### Target formation energy within crystals that contain silicon

Looking for a formation energy of 0.131 eV/atom within 0.030 eV/atom among 17 crystals that contain silicon, calculating one candidate at a time with PBEsol in the unnamed plane-wave code. Below is the volume per atom per candidate, as found in earlier calculations.

```json
[
  {"candidate": "HfWSi", "structure": "Ima2", "volume per atom (Å³)": 16.0},
  {"candidate": "BeSiAs2", "structure": "R3m", "volume per atom (Å³)": 18.7},
  {"candidate": "Si7Ge4Pb", "structure": "Cm", "volume per atom (Å³)": 22.2},
  {"candidate": "CoNiRuSi6", "structure": "P3m1", "volume per atom (Å³)": 13.4},
  {"candidate": "TiSiGeSnO8", "structure": "Imm2", "volume per atom (Å³)": 9.9},
  {"candidate": "ZrTi2WSi8", "structure": "Amm2", "volume per atom (Å³)": 14.5},
  {"candidate": "Co3PtSi3Ge", "structure": "R3", "volume per atom (Å³)": 11.8},
  {"candidate": "W4MoSi7Ge3", "structure": "Cm", "volume per atom (Å³)": 13.8},
  {"candidate": "MgCdSi2As4", "structure": "I-4", "volume per atom (Å³)": 23.5},
  {"candidate": "Ni4Si3Ge", "structure": "R3", "volume per atom (Å³)": 11.5},
  {"candidate": "CoNiSi2", "structure": "P2_1", "volume per atom (Å³)": 10.8},
  {"candidate": "Ru2Si", "structure": "Pnma", "volume per atom (Å³)": 12.9},
  {"candidate": "Si9SnC2", "structure": "Cm", "volume per atom (Å³)": 16.4},
  {"candidate": "Pt2Ru2SiGe", "structure": "R3m", "volume per atom (Å³)": 15.3},
  {"candidate": "ZrMoSi2", "structure": "R-3m", "volume per atom (Å³)": 17.0},
  {"candidate": "Pt8Si3Ge", "structure": "Pm", "volume per atom (Å³)": 14.7},
  {"candidate": "ZrTaCo4Si4", "structure": "Cmmm", "volume per atom (Å³)": 12.8}
]
```

Among crystals that contain silicon, a larger volume per atom mostly goes with a higher formation energy in earlier results. We use that to guide the choice.

The first run is Ru2Si, giving -0.430 eV/atom. Too low, so we chose ZrMoSi2, with a larger volume per atom of 17.0 Å³. It gives -0.297 eV/atom. That falls short. Trying a larger volume per atom with BeSiAs2 (18.7 Å³) gives -0.144 eV/atom. Linear estimate: a volume per atom of about 21.8 Å³. The nearest remaining candidate is Si7Ge4Pb at 22.2 Å³, which gives 0.121 eV/atom. That settles it: this is the crystal we were looking for.